# Screening of crystals that contain iron with respect to net spin moment per atom

Among 14 crystals that contain iron, the one with a net spin moment per atom of 1.407 μB, within 0.060 μB, was sought. The net spin moment per atom was calculated for one candidate at a time at the LDA level with GPAW 26.7.0. Earlier calculations provide the density of states near the Fermi level for every candidate. These values are given below.

| candidate | structure | DOS within 0.2 eV of the Fermi level (states/eV per atom) |
|---|---|---|
| Fe3Si | Cu3Au type | 1.41 |
| Fe2NiCu | Cm | 0.88 |
| FePt3 | Cu3Au type | 1.26 |
| AlFe3 | Cu3Au type | 0.99 |
| AlFeBi2O6 | I4/m | 0.48 |
| FePt | CsCl type | 1.48 |
| Fe3Pd | Cu3Au type | 1.73 |
| FeRh | CsCl type | 1.30 |
| Ti2MnAl2FePd2 | P-4m2 | 0.59 |
| FeHO2 | Pmn2_1 | 0.49 |
| FeIr2Sn | Heusler | 1.46 |
| FeCoPb2O6 | Fm-3m | 0.61 |
| MnAlFe2 | Heusler | 0.73 |
| MnFeCoSi | F-43m | 0.95 |

Candidates were selected with the help of earlier results for crystals that contain iron, which show that a higher density of states near the Fermi level mostly coincides with a larger net spin moment per atom.

The search was started with FeHO2, giving 0.250 μB. As the value was too low, FePt3 was taken next because of its higher density of states near the Fermi level of 1.26 states/eV per atom. A value of 1.007 μB was obtained. A straight line through the last two results put the target at a density of states near the Fermi level of about 1.67 states/eV per atom. Of the candidates left, Fe3Pd came nearest, at 1.73 states/eV per atom, and gave 1.398 μB. This crystal is therefore the one that was sought, and the search was ended.